**Adjusting share of Sn replaced by Ge to reach a target lattice parameter a in SiSn (wurtzite)**

A series of SevenNet-l3i5 calculations in SevenNet was undertaken to establish the share of Sn replaced by Ge at which the lattice parameter a of SiSn (wurtzite) lies within 0.0200 Å of 4.1297 Å. Calculations can be carried out only at the following settings: 0, 16.7, 50, 83.3 and 100 %.

The initial run was made at 100 % and produced 3.9511 Å. The starting setting was the most extreme one available. Its value fell short of the target. Settings on the far side do not exist, so the search moved the other way. With 83.3 %, the value is 4.0062 Å.

A linear estimate from the last two results places the target at about 46 %. The run was made at 50 %, the closest setting available, and yielded 4.1338 Å. The result is within the tolerance, so no further runs are required.